This search uses HSE06@PBE in GPAW to calculate the electron affinity of 11 films that contain phosphorus, one at a time, until one comes to 4.730 eV within 0.050 eV. For the record, PBEsol was used to relax the crystal structures before these values were calculated. Here is the band gap for each candidate, taken from earlier calculations.

```
candidate          crystal structure                    film  band gap (eV)
GaIn4AsP4(010)                    Cm                   4.1 Å            2.3
Al2GaAs2P(100)                  Imm2                   7.9 Å            1.8
GaIn2P3(100)                    Imm2                   8.1 Å            2.0
In3AsP2(100)                   I-4m2                   6.3 Å            1.0
AlGa2P2N(100)                   Imm2                   7.2 Å            1.3
AlGa2As2P(100)                 I-4m2                   5.9 Å            0.9
Cd2PI(11-20)                     R3m                   6.5 Å            2.4
BP(110)                  zinc blende                   8.0 Å            1.4
GaIn2AsP2(010)                  Imm2                   6.1 Å            1.0
AlGa2In2P5(010)                   Cm                   4.0 Å            2.6
B10Sb2P3N5(11-20)                  –  7 Å, Sb at the surface            1.2
```

Earlier results for films that contain phosphorus show that those with a larger band gap mostly have a smaller electron affinity, which helps guide the choice. The search opens with In3AsP2(100), and the result is 4.380 eV. Too low, so the next pick has a smaller band gap. That is AlGa2As2P(100), at 0.9 eV, and it comes out at 4.756 eV. This is the crystal we were looking for, found after two runs.